**Matching a target electron affinity within a set of single layers**

The task is to identify which of 14 single layers has an electron affinity of 4.03 eV, within 0.07 eV. The electron affinity is calculated with TPSS in VASP, one candidate at a time. The calculations were performed on structures that had been relaxed with PBE+D3(BJ) beforehand. Values of the band gap from earlier calculations are listed below for all candidates.

| candidate | band gap (eV) |
|---|---|
| CdMoTeO6 | 3.355 |
| Mg2SnBr6 | 2.978 |
| SnS2 | 1.672 |
| WMoS4 | 1.814 |
| AlCl3 | 5.870 |
| MoS2 | 1.796 |
| WSeS | 1.702 |
| ZrSnS4 | 0.362 |
| MnBi2Te4 | 0.766 |
| BiSbTeSe2 | 0.985 |
| MoSe2 | 1.568 |
| SnSeS | 1.019 |
| Bi2Te3 | 1.132 |
| Bi2Se3 | 1.013 |

For single layers, earlier results indicate that the electron affinity is mostly smaller where the band gap is larger. This trend is used to choose the next candidate. The first candidate is AlCl3, with a calculated electron affinity of 2.13 eV. As the result falls short of the target, the next candidate should have a smaller band gap. Mg2SnBr6, at 2.978 eV, is chosen and yields 3.39 eV. A straight line through the last two results puts the target at a band gap of about 1.509 eV. Of the remaining candidates, MoSe2 comes closest, at 1.568 eV, and gives 3.79 eV. The last two results, joined by a straight line, point to a band gap of about 0.722 eV. Calculation for the nearest remaining candidate, MnBi2Te4 with 0.766 eV, returns 3.99 eV. This crystal therefore meets the target of 4.03 eV, and the search concludes after four runs.